Objective: one of 12 crystals of space group Cm with a formation energy of -0.456 eV/atom, to within 0.030 eV/atom. Method: r2SCAN+D3(BJ) in GPAW 26.7.0, one candidate per run. Prior values of mean atomic mass for every candidate are given in the table below.

```
candidate   mean atomic mass (u)
Pt4TeSe7                     122
Bi2Te2S                      141
ZrHfTaS6                      71
HfWSe4                       113
Sn6Se11S                      90
In5BiSe9                     100
In5BiS9                       71
Ga3InSe4                      80
Mo2TeS3                       69
In5BiTe9                     129
TiPtTe2Se2                   109
Sn2Te3S                      109
```

Earlier results for crystals of space group Cm show that a higher mean atomic mass mostly accompanies a higher formation energy. This trend guides the choice of candidates.

1. The first calculation, for Mo2TeS3, yields -0.872 eV/atom.
2. The last value lies below the target. Moving to a higher mean atomic mass, Sn6Se11S (90 u) is calculated, and -0.456 eV/atom is obtained.

With this result, the crystal matching the target of -0.456 eV/atom is found.